Which of 9 crystals that contain lanthanum has a density of states near the Fermi level of 0.533 states/eV per atom, within 0.020 states/eV per atom, is determined by calculating the density of states near the Fermi level of one candidate at a time with PBE in CP2K. Before these calculations, all structures were relaxed with r2SCAN.

The table below gives the known mean atomic mass of every candidate.

\begin{tabular}{lr}
\hline
candidate & mean atomic mass (u) \\
\hline
La2SnPbO6 (P4/mmm) & 70.0 \\
LaZn2 (Imma) & 89.9 \\
LaAg2 (Imma) & 118.2 \\
LaC2 (I4/mmm) & 54.3 \\
LaY (P3m1) & 113.9 \\
LaGe2 (I4/mmm) & 94.7 \\
LaPd2As2 (I4/mmm) & 100.3 \\
LaPd2Ge2 (I4/mmm) & 99.4 \\
LaGa2Pd2 (I4/mmm) & 98.2 \\
\hline
\end{tabular}

For crystals that contain lanthanum, earlier results indicate that the density of states near the Fermi level is mostly higher where the mean atomic mass is higher. This trend is used to select the next candidate.

For the first candidate, LaAg2, the density of states near the Fermi level comes out as 0.805 states/eV per atom. Since the value exceeds the target, the search moves to a lower mean atomic mass and takes LaPd2Ge2 (99.4 u). Its result is 0.522 states/eV per atom. This meets the target within the tolerance, and the crystal sought is thus identified.